Which of 8 crystals of space group I-4m2 that contain nitrogen has a minimum direct gap of 0.659 eV, within 0.070 eV? The minimum direct gap is calculated with WC in FLEUR, one candidate at a time. Before these calculations, all structures had been relaxed with PBEsol. Known beforehand for all candidates is the mean atomic mass, given here:

```
candidate  mean atomic mass (u)
Ga3P2N                       48
B3AsN2                       23
AlIn2N3                      50
YSc2InN4                     44
AlGa2N3                      35
Al3P2N                       26
Sc2AlN3                      26
AlB2PN2                      18
```

Among crystals of space group I-4m2 that contain nitrogen, a higher mean atomic mass has mostly gone with a smaller minimum direct gap in earlier results. The search uses this as a guide.

1. Run 1: AlGa2N3, with a minimum direct gap of 2.392 eV.
2. Since the value is above the target, the search moves to a higher mean atomic mass. AlIn2N3, at 50 u, yields 0.472 eV.
3. A straight line through the last two results puts the target at a mean atomic mass of about 49 u. Of the remaining candidates, Ga3P2N comes nearest (48 u) and gives 0.207 eV.
4. Contrary to the rule of thumb, Ga3P2N lies further from the target. Factors other than the mean atomic mass play a part. The search goes on. Since the value is below the target, the search moves to a lower mean atomic mass. YSc2InN4, at 44 u, yields 0.696 eV.

The crystal meets the criterion, so no further candidate is needed. Total: four runs.